### Search for the strain along [0001] under uniaxial stress that gives MoN (P6_3/mmc) a target volume per atom

The question is at which strain along [0001] under uniaxial stress the volume per atom of MoN (P6_3/mmc) reaches 9.969 Å³, within 0.006 Å³. Calculations with MACE-MPA-0 in MACE answer it. The set of accessible settings is limited to -0.8, 0, +0.8 and +1.6 %.

The first setting is 0 %. It yields 9.935 Å³. The last result was too low. It follows from physics that stretching a crystal usually gives it more volume. The search accordingly proceeds to +0.8 %. The run gives 9.973 Å³. The tolerance is met. The search concludes with two runs in total. The exact target of 9.969 Å³ corresponds to about +0.716 %. This follows from interpolation between runs.